Target: a band gap of 3.51 eV, within 0.10 eV. The candidates are 9 crystals of space group P2_1/c. Their band gap is calculated one by one with SCAN in VASP. The crystal structures were relaxed beforehand with r2SCAN.

Known values of the mean atomic mass for the candidates are these.

| candidate | mean atomic mass (u) |
|---|---|
| Ca3WO6 | 40.0 |
| PdBi | 157.7 |
| HfO2 | 70.2 |
| K2SnCl6 | 45.5 |
| TaNO | 70.3 |
| TaAsO | 90.6 |
| TaPO | 76.0 |
| IrRuO4 | 59.5 |
| VTeO4 | 40.4 |

Among crystals of space group P2_1/c, a higher mean atomic mass mostly goes with a smaller band gap. Earlier results show this. The choice of candidate follows from it.

A first calculation for PdBi gives 0.00 eV.

The result is below the target. So a crystal with a lower mean atomic mass comes next: TaAsO, at 90.6 u. It yields 0.00 eV.

That is too low. The next candidate has a lower mean atomic mass. It is Ca3WO6, with a mean atomic mass of 40.0 u. It gives 3.48 eV.

That is the crystal looked for. No further candidates are needed.